# Search among crystals that contain aluminium for a given shear modulus

The target was a shear modulus of 237.8 GPa, within 4.0 GPa, among 10 crystals that contain aluminium. Each candidate was calculated separately with PET-OMAD-S in UPET. The mean nearest-neighbour distance of each candidate was known from earlier calculations and is listed in the table below.

| candidate | mean nearest-neighbour distance (Å) |
|---|---|
| AlInTe2 (I4/mcm) | 2.82 |
| Y2AlInN4 (P3m1) | 2.08 |
| YAl2GaN4 (C2/m) | 2.05 |
| AlAuTe2 (R-3m) | 2.85 |
| Ti2NbAl5 (Pmm2) | 2.73 |
| Al5InSb5As (Cm) | 2.61 |
| LiAlC (P6_3/mmc) | 2.18 |
| Al3P3N8 (R-3m) | 1.75 |
| Al5Sb4As (Cm) | 2.60 |
| AlGaCu2Te4 (I-4) | 2.58 |

Earlier results for crystals that contain aluminium had shown that those with a larger mean nearest-neighbour distance mostly had a lower shear modulus. This guided the choice of candidates. Y2AlInN4 was calculated first and gave 30.0 GPa. A result that low called for a smaller mean nearest-neighbour distance. The next candidate, Al3P3N8, with a mean nearest-neighbour distance of 1.75 Å, gave 240.4 GPa. The result matched the target of 237.8 GPa within the tolerance, so this crystal was the one sought.